The question was at which biaxial strain in the (0001) plane the density of TaWMoS6 (P3m1) reaches 6.71 g/cm³, to within 0.02 g/cm³. I've tried to answer it with r2SCAN+D3(BJ) calculations in VASP 6.6.1. Bear in mind that the only settings available for runs are -1.5, -0.75, 0, +0.75 and +1.5 %.

I started at -0.75 %, which gave 6.68 g/cm³. So far the value had come out too low. As stretching a crystal usually lowers its density, the sensible next step was -1.5 %, and that run gave 6.76 g/cm³. So the search ends without a match. The target, 6.71 g/cm³, falls between the results for the neighbouring settings -1.5 % and -0.75 %, and neither is within the tolerance. The closest result is 6.68 g/cm³, for -0.75 %. On a straight line between the two, the target would be met at about -1.03 %.